Using biaxial strain in the (001) plane to adjust the c-axis phonon-limited resistivity at 300 K of Rh (fcc)

The question is this. At which biaxial strain in the (001) plane does the c-axis phonon-limited resistivity at 300 K of Rh (fcc) reach 3.92 μΩ cm, within 0.04 μΩ cm? We answer it with calculations using PBEsol in the unnamed code. Only a fixed set of settings can be run: -1.6, -0.8, +0.8 and +1.6 %.

A first calculation at −1.6 % gives 3.79 μΩ cm. The opening run, at one extreme of the settings, fell short of the target. Because of this, only settings on one side are left. We try +0.8 % next and obtain 4.36 μΩ cm.

From the last two points, a straight line predicts the target at roughly −1.05 %. At −0.8 %, the nearest available setting, we get 3.93 μΩ cm. The result lies within the tolerance, so no further runs are needed.